Using GPAW 26.7.0 with PBEsol+D3, the effective hole mass was computed candidate by candidate to find which of 9 crystals of three elements comes to 0.42 mₑ within 0.01 mₑ. Before these calculations, the structures had been relaxed with PBEsol. Each candidate's band gap has been obtained in earlier calculations. The values are summarised in the following table.

```
candidate  structure  band gap (eV)
Ga3AlN4           Pm            2.5
Al3InP4        P-4m2            1.4
CdZnS2          P3m1            1.3
MgZn2S3         P3m1            2.2
NaGaSe2        I-42d            1.8
MgZn2Se3        P3m1            1.5
LiGaSe2        I-42d            2.1
Al4AsP3           Cm            1.3
CaSi6N8         Imm2            3.1
```

Since, for crystals of three elements, a larger band gap has mostly been found together with a larger effective hole mass, this trend served as a guide for the choice.

For MgZn2S3, the first candidate, the result is 0.44 mₑ. Too high. A crystal with a smaller band gap is chosen, LiGaSe2 (2.1 eV), and gives 0.41 mₑ. The search thus ends with this crystal, which meets the target within the tolerance.